# Search among crystals that contain indium for a given band gap

Which of 11 crystals that contain indium has a band gap within 0.08 eV of 2.43 eV? Candidates are calculated one by one with PW91 in SIESTA. The calculations use geometries relaxed earlier with r2SCAN. For each candidate, the mean atomic mass is available in advance:

| candidate | mean atomic mass (u) |
|---|---|
| In2O3 (R-3c) | 56 |
| InAlN2 (I-42d) | 42 |
| Sc5In2N7 (C2/m) | 39 |
| Al2InN3 (Cmc2_1) | 35 |
| ScIn2Cu3O6 (C2/m) | 47 |
| YScInN3 (I4mm) | 48 |
| MgIn2N2F2 (F-43m) | 46 |
| InAlN2 (P-6m2) | 42 |
| ScInBiN3 (I4mm) | 68 |
| In4Au (Ccce) | 131 |
| InHO2 (Pmn2_1) | 37 |

The candidates are crystals that contain indium. For such crystals that contain indium, earlier results link a higher mean atomic mass with a smaller band gap in most cases. The choice relies on this link. The first calculation, for ScIn2Cu3O6, yields a band gap of 1.15 eV. Since the value is below the target, a crystal with a lower mean atomic mass is chosen next. This is Al2InN3 (35 u), which gives 2.41 eV. The value falls inside the tolerance. This is the crystal the search was for.